The question was which strain along [100] under uniaxial stress gave LaScO3 (Pnma) a maximum zone-centre phonon frequency without LO shift of 605.92 cm⁻¹, within 0.90 cm⁻¹. It was answered with calculations using MACE-MPA-0 in MACE. Runs were possible only at the following settings: 0, +1.5, +3 and +4.5 %.

Starting at +3 %, the calculated value was 609.59 cm⁻¹. The result was too high. With only one point, the direction was unknown, so +1.5 % was tried next, and it gave 615.50 cm⁻¹. From the last two runs, a linear estimate placed the target near +3.9 %. The nearest available setting, +4.5 %, gave 605.55 cm⁻¹. With the result within the tolerance around the target of 605.92 cm⁻¹, the search was complete after three runs.